Target: a transverse speed of sound of 1.85 km/s, with a tolerance of 0.04 km/s, from a pool of 14 crystals that contain cadmium. We calculate candidates one by one with PBEsol in the unnamed code. Here is the volume per atom of each candidate, as found in earlier calculations.

```
candidate    structure  volume per atom (Å³)
ZnCd2Te3        Cmc2_1                31.916
Mg2Cd3Te5        I-4m2                33.836
MgZnCd2TeS3         Pm                24.908
Zn3CdSe2S2        P3m1                22.098
SrCaCd4P4         C2/m                22.402
LaCd2Ru2B       P4/mmm                17.913
GaInCdTe4          I-4                32.647
MgCdHg3Se5        Imm2                28.136
CaCd2         P6_3/mmc                24.113
Lu2CdSiO6          R-3                11.459
CdHg2S3           Imm2                25.136
MgCd2HgS4        I-42m                24.271
Cd2SiGeAsP3         P1                22.161
LiAlCd2Se4       I-42m                25.420
```

We can use what is known for crystals that contain cadmium. In earlier results, those with a larger volume per atom mostly had a lower transverse speed of sound, so that is how we pick.

The first calculation, for Zn3CdSe2S2, gives a transverse speed of sound of 2.28 km/s.

That is too high, so the next pick has a larger volume per atom: MgCdHg3Se5, at 28.136 Å³. It gives 1.47 km/s.

Fit a straight line to the last two results and the target falls at a volume per atom of roughly 25.303 Å³. We take LiAlCd2Se4, with 25.420 Å³, and get 1.85 km/s.

This is the crystal we were after, found after three runs.